Which share of In replaced by Al gives In2O3 (C2/m) a band gap of 2.7 eV within 0.1 eV? Calculations with PBEsol in VASP answer this. No settings other than 0, 25, 50, 75 and 100 % can be run.

The first run, at 50 %, gives 2.5 eV. With the value too low and only one point so far, the next calculation is placed at 0 %, which yields 0.8 eV.

Since the value moved away from the target, the search turns to the other side, at 100 %, which gives 4.5 eV. Since the target falls between the values at 50 % and 100 %, 75 % is tried next and gives 3.1 eV. No setting meets the target. Adjacent settings 50 % and 75 % give results on either side of 2.7 eV, neither within the tolerance. With 2.5 eV, 50 % is the closer of the two. A linear estimate between them places the target at about 58 %.